For CrMoO6 (Amm2), we are looking for the biaxial strain in the (001) plane that gives a volume per atom of 13.81 Å³ within 0.02 Å³. Each run is a PBEsol calculation in VASP. Runs are only possible at -1.5, -0.75, 0, +0.75 and +1.5 %.

First up is the run at 0 %, which gives 13.71 Å³. So far the result is too low. Since stretching a crystal usually gives it more volume, we moved to +0.75 % next, and that gave 13.80 Å³. That result falls inside the tolerance, which completes the search.